## Selection of a crystal with a required work function from films that contain phosphorus

Which of 9 films that contain phosphorus has a work function of 4.51 eV, to within 0.06 eV? Candidates are calculated one after another with PBE in GPAW 26.7.0.

The following table lists the mean nearest-neighbour distance of the candidates, taken from previous calculations.

```
candidate       crystal structure                    film  mean nearest-neighbour distance (Å)
Ca2P(11-20)                  R-3m                  10.4 Å                               2.7684
ScAl2P3(11-20)              P-6m2                   7.3 Å                               2.4313
NbVP2(010)                   Imm2                   8.2 Å                               2.4155
Ti2PBr(11-20)               P-6m2                   8.4 Å                               2.4790
CoAsP(100)                   P2_1                  10.4 Å                               2.2511
Al5Sb3P2(100)                   –  14 Å, P at the surface                               2.6477
B2PN(11-20)                   R3m                   4.4 Å                               1.6164
HfMoP2(010)                  Imm2                   8.6 Å                               2.4780
In2SbP(11-20)                R-3m                   4.0 Å                               2.6353
```

Earlier results for films that contain phosphorus show that those with a larger mean nearest-neighbour distance mostly have a smaller work function. This trend guides the choice of the next candidate.

For the first candidate, NbVP2(010), the calculation yields 4.69 eV. Too high, so Ti2PBr(11-20) is tried next, with a larger mean nearest-neighbour distance of 2.4790 Å. Its result is 3.55 eV. Too low. The search turns to ScAl2P3(11-20), whose mean nearest-neighbour distance of 2.4313 Å is smaller, and finds 4.78 eV. With the value too high, HfMoP2(010) is chosen next for its larger mean nearest-neighbour distance of 2.4780 Å. The calculation returns 4.50 eV. With this result inside the tolerance, the crystal sought has been found after four runs.